Calculations with PBE+D3(BJ) in VASP are used to answer one question: at which strain along [1-100] under uniaxial stress does HfSeS (P3m1) reach a density of 7.022 g/cm³, within 0.007 g/cm³? Not every setting can be computed. The runs are limited to -1.5, -0.75, 0, +0.75 and +1.5 %.

The first run, at 0 %, gives 7.010 g/cm³. Here the result is too low. Since stretching a crystal usually lowers its density, we can tell where to look rather than guess. The next run uses -0.75 %, and it yields 7.045 g/cm³. No setting gives a result within the tolerance. The target, 7.022 g/cm³, lies between the results for the neighbours -0.75 % and 0 %. The closer of these is 0 %, at 7.010 g/cm³. If we interpolate linearly, the target would be reached at about -0.26 %.